### Finding the strain along [100] under uniaxial stress that gives Hf2VPtSi4 (Pm) a target mean nearest-neighbour distance

Calculations with PET-MAD-S 1.6 in UPET 0.3.1 are used to find the strain along [100] under uniaxial stress at which Hf2VPtSi4 (Pm) has a mean nearest-neighbour distance of 2.4757 Å, within 0.0006 Å. The set of permitted settings is limited to -1, 0, +1 and +2 %.

A first calculation at 0 % gives 2.4698 Å.

It is known that stretching a crystal usually moves its atoms apart. As the value so far is too low, +1 % is the appropriate next setting. It yields 2.4754 Å.

With this result inside the tolerance, the workflow finishes after two runs.